**Searching crystals that contain lead for a target formation energy**

To find a crystal among 16 crystals that contain lead with a formation energy of -2.929 eV/atom to within 0.100 eV/atom, sequential PBEsol calculations were carried out in GPAW 26.7.0. The mean atomic mass, already known for every candidate, is listed in the following table.

```
candidate,mean atomic mass (u)
Pd4GePb (P-6m2),117.6
SrZr2PbO6 (Pmm2),57.3
Ca2SnPbO6 (I4/m),50.2
Ta6SnPb (Pm-3),176.5
ZrTiPb2O6 (Pmm2),64.9
V6GePb (P-6m2),73.2
Sn2PbO3 (P2_1/m),82.1
CsPbBr3 (Pnma),116.0
TaPb2PO6 (Amm2),72.2
GeSn3Pb4 (P-43m),157.2
CaZr2Pb2 (P4/nmm),127.4
Pb3Te2Se (C2/m),159.3
ZrPbBi2O6 (I-42m),81.2
CsRbPb2Cl6 (P4/mmm),84.5
Ge3Pb (Cm),106.3
YTaPb2F12 (C222),57.0
```

For crystals that contain lead, earlier results indicated that the formation energy was mostly higher when the mean atomic mass was higher. The choice of candidates followed this trend.

For ZrTiPb2O6, calculated first, the formation energy came out as -2.444 eV/atom.

To lower the result, we selected YTaPb2F12, whose mean atomic mass of 57.0 u was lower, and obtained -3.127 eV/atom.

From a straight line through the two latest results, the target was expected near a mean atomic mass of 59.3 u. We therefore calculated SrZr2PbO6, with 57.3 u, and obtained -2.947 eV/atom.

The search among crystals ended here, as this candidate matched the target within the tolerance.